This section searches 11 crystals of space group Pmc2_1 for a band gap of 4.624 eV, with a tolerance of 0.100 eV. The band gap of each candidate is computed in turn with GPAW at the PBE0@PBE level. The geometries were taken from earlier relaxations with PBEsol.

Known values of mean atomic mass for each candidate are given in the table.

| candidate | mean atomic mass (u) |
|---|---|
| GaAlP2 | 40 |
| ZnGeN2 | 42 |
| WSnO5 | 55 |
| MgZnO2 | 30 |
| Zn2SeS | 60 |
| GeSnSeS | 76 |
| ZnCdTe2 | 108 |
| ZnCdSeS | 72 |
| AlGaAsP | 51 |
| GePbSeS | 98 |
| GaAlN2 | 31 |

For crystals of space group Pmc2_1, earlier results indicate that the band gap is mostly smaller when the mean atomic mass is higher. This rule guided the next choice.

The first calculation is for GaAlP2 and gives 2.827 eV.

Too low a value calls for a lower mean atomic mass. The next candidate, MgZnO2 with 30 u, gives 4.613 eV.

MgZnO2 gives 4.613 eV and meets the target after two runs.